The question addressed here is which of 10 crystals of space group P4/mmm reaches an effective electron mass of 0.20 mₑ, with a tolerance of 0.02 mₑ. It is answered by calculating the effective electron mass with vdW-DF-C09 in SIESTA 5.4.2, candidate by candidate.

The following table lists the band gap of the candidates, taken from previous calculations.

```
candidate   band gap (eV)
Ba2ZrSnO6             1.8
SrTi2SnO6             1.6
Ba2ZrPbO6             1.1
Mg2HfTiO6             0.9
NaTi2BiO6             2.0
Ca2SO                 2.2
SrTiSnPbO6            1.8
RbTlH2                0.3
YH2F                  2.4
SrZrSnPbO6            1.6
```

The search is guided by earlier results for crystals of space group P4/mmm: in these, a larger band gap is mostly accompanied by a larger effective electron mass.

The initial calculation, for YH2F, returns 0.76 mₑ.

Too high, so RbTlH2 is tried next, with a smaller band gap of 0.3 eV. Its result is 0.20 mₑ.

The result is within the tolerance, and the search ends with this crystal.